# Setting the lattice parameter c of GeBi2Te2S2 (Imm2): a search over pressure

Target: a lattice parameter c of 11.286 Å for GeBi2Te2S2 (Imm2), within 0.030 Å. Variable: pressure. Method: PBEsol in the unnamed plane-wave code. The available settings are limited to 0, 2, 4 and 6 GPa.

At 0 GPa the result is 11.764 Å. The last result was too high. Given that pressure usually shortens the lattice parameters, 2 GPa is chosen next. It yields 11.486 Å. By a linear estimate the target lies at about 3.4 GPa. The next run is at the nearest available setting, 4 GPa: 11.293 Å. The target was 11.286 Å. This result is within tolerance, and the search stops here.